Out of 11 crystals of four elements, I wanted one whose effective electron mass came to 0.09 mₑ within 0.02 mₑ. I ran PBE+D3 calculations in CP2K, one candidate after another. I used structures that had been relaxed beforehand with PBE+D3(BJ). The table below lists the minimum direct gap of each candidate, taken from earlier calculations.

\begin{tabular}{lr}
\hline
candidate & minimum direct gap (eV) \\
\hline
Sb4S4I3Br (Pm) & 1.5 \\
Ga5In3TeSe7 (Cm) & 0.4 \\
Ca3Ga2Cl2O5 (I4/mmm) & 3.3 \\
Al2AsPO8 (P222) & 3.5 \\
Al2AsNO8 (P222) & 2.8 \\
GaInSeS (R3m) & 0.8 \\
CdHgH3F (Amm2) & 2.1 \\
Al2SbAsO8 (P222) & 2.6 \\
Ga8Te3Se3S2 (Cm) & 0.6 \\
ZnHgH3F (Amm2) & 1.9 \\
AlB5PN5 (Amm2) & 1.3 \\
\hline
\end{tabular}

Among crystals of four elements, earlier results showed minimum direct gap and effective electron mass mostly rising together: a larger minimum direct gap usually meant a larger effective electron mass. This guided the choice. I started with GaInSeS, which gave 0.12 mₑ. Since the value was too high, I went for Ga8Te3Se3S2, with a smaller minimum direct gap of 0.6 eV. It came out at 0.13 mₑ. The step to Ga8Te3Se3S2 led away from the target, against expectation, so the minimum direct gap did not tell the whole story. The search continued. Since the value was too high, I went for Ga5In3TeSe7, with a smaller minimum direct gap of 0.4 eV. It came out at 0.09 mₑ. That matched the target of 0.09 mₑ within the tolerance, which made this crystal the answer.